The task is to find, among 11 crystals of space group I-42m, one with an entropy at 298 K of 36.72 J/(K·mol of atoms) within 0.50 J/(K·mol of atoms). Candidates are calculated one after another using PBEsol in VASP.

The table below lists the mean nearest-neighbour distance of every candidate, taken from earlier calculations.

```
candidate   mean nearest-neighbour distance (Å)
ZnCu2GeTe4                                 2.56
In4BiP3                                    2.59
ZnAg2SnS4                                  2.39
Rb3VO8                                     1.83
Li2ZnSnS4                                  2.36
ZnCu2GeS4                                  2.27
Rb3NbO8                                    1.86
Rb2HgSnTe4                                 3.02
ZnCu2GeSe4                                 2.39
Cu2HgSiS4                                  2.23
ZnCu2SiSe4                                 2.35
```

To guide the choice, we rely on earlier results for crystals of space group I-42m: where the mean nearest-neighbour distance is larger, the entropy at 298 K is mostly higher as well.

1. For Rb2HgSnTe4, the first candidate, the calculated entropy at 298 K is 52.02 J/(K·mol of atoms).
2. To bring the value down, we pick a crystal with a smaller mean nearest-neighbour distance: ZnCu2SiSe4, at 2.35 Å. This gives 34.86 J/(K·mol of atoms).
3. Since the value is too low, we try ZnAg2SnS4, whose mean nearest-neighbour distance is larger at 2.39 Å. The result is 36.48 J/(K·mol of atoms).

This is the crystal we were looking for, so the search stops here.